## Searching crystals of space group I-4m2 that contain phosphorus for a wanted Young's modulus

We look for a Young's modulus of 130 GPa, within 2 GPa, among 8 crystals of space group I-4m2 that contain phosphorus, calculating one candidate at a time with LDA in VASP 6.6.1.

Here is the formation energy of each candidate, as found in earlier calculations.

\begin{tabular}{lr}
\hline
candidate & formation energy (eV/atom) \\
\hline
GaIn2P3 & -0.2617 \\
Al3AsP2 & -0.5539 \\
Ga5SbAs2P2 & -0.2786 \\
Al3As2P & -0.5063 \\
In3As2P & -0.2028 \\
GaB2PN2 & -0.5264 \\
Al5SbAs2P2 & -0.4195 \\
In3AsP2 & -0.2092 \\
\hline
\end{tabular}

Earlier results for crystals of space group I-4m2 that contain phosphorus show that those with a higher formation energy mostly have a lower Young's modulus. We use this to guide the choice.

We start with Al5SbAs2P2. Its Young's modulus comes out as 102 GPa. This lies below the target. A crystal with a lower formation energy comes next, namely Al3As2P (-0.5063 eV/atom), and the result is 109 GPa. That is too low, so the next crystal should have a lower formation energy: GaB2PN2, with -0.5264 eV/atom. It gives 411 GPa. After three runs, we stop. The results and the search rule point to a formation energy between -0.5264 eV/atom and -0.5063 eV/atom for the wanted crystal. No candidate left untried has a value there. The nearest we found was 109 GPa, for Al3As2P.